The aim here is to find the strain along [001] under uniaxial stress that gives SnSe (Cmcm) a minimum direct gap of 0.672 eV, within 0.005 eV. I ran the calculations with mBJ in VASP 6.6.1. Before these calculations, the crystal structures were relaxed with r2SCAN+rVV10. The available settings are -1, 0, +1 and +2 %. No runs are possible between or beyond these values.

I started at +1 %, which gave 0.736 eV.
The result lies above the target, but one run says nothing about the direction, so I added a run at -1 %. That gave 0.672 eV.
Since this lies within the tolerance, no further runs were needed. The search took two runs in total.